Which of 10 films that contain nitrogen has an ionisation energy of 4.336 eV, within 0.070 eV? I calculated the ionisation energy for one candidate at a time, using r2SCAN in the unnamed code.

For each candidate, the band gap is known from previous calculations:

| candidate | crystal structure | film | band gap (eV) |
|---|---|---|---|
| GaInAsN(11-20) | – | 7 Å, As at the surface | 0.2 |
| Al2InN3(11-20) | P3m1 | 8.1 Å | 1.4 |
| CsCN(010) | Amm2 | 17.2 Å | 4.8 |
| ScGaN2(10-10) | R-3m | 3.6 Å | 1.1 |
| ScInN2(11-20) | P3m1 | 7.1 Å | 1.6 |
| Sr10Br2N5F3(001) | – | 13 Å, Br at the surface | 1.4 |
| Al2GaIn3N6(010) | Cm | 5.0 Å | 0.8 |
| NbN(110) | I4_1md | 9.3 Å | 0.5 |
| AlN(110) | zinc blende | 4.6 Å | 2.1 |
| ZnAlNO(100) | Pca2_1 | 5.5 Å | 2.5 |

In earlier results for films that contain nitrogen, the ionisation energy was mostly higher where the band gap was larger. I took this as the guide for the search. I started with ScInN2(11-20). Its ionisation energy comes out as 4.694 eV. Since the value is too high, the next choice is ScGaN2(10-10), whose band gap is smaller at 1.1 eV. The result is 4.358 eV. So this crystal is the one that was wanted, and no further candidates need to be checked.